# Screening crystals of space group C222 that contain oxygen by their band gap

In this example we ask which of 9 crystals of space group C222 that contain oxygen has a band gap of 5.93 eV, within 0.09 eV. The band gap is calculated for one candidate at a time, using PBE0 in the unnamed plane-wave code. All structures had been relaxed beforehand, using PBEsol.

We already know the mean atomic mass of all candidates. It is listed below.

```
candidate   mean atomic mass (u)
Zr2HfTiO8                   44.7
Si2SnO6                     30.1
HfSi2O6                     36.7
Ge2CO6                      28.1
LaScTa2O8                   56.1
ZrSi2O6                     27.0
Ge2SnO6                     40.0
Si4GeSnO12                  27.5
TiGe2O6                     32.1
```

Earlier results for crystals of space group C222 that contain oxygen show that those with a higher mean atomic mass mostly have a smaller band gap. We use this trend to guide our choice.

For the first run we choose Ge2CO6, and obtain 6.20 eV.

This is too high, so we next choose a crystal with a higher mean atomic mass: Si2SnO6, whose mean atomic mass is 30.1 u. It gives 5.89 eV.

This crystal therefore meets the target of 5.93 eV, and the search is complete. It took two runs.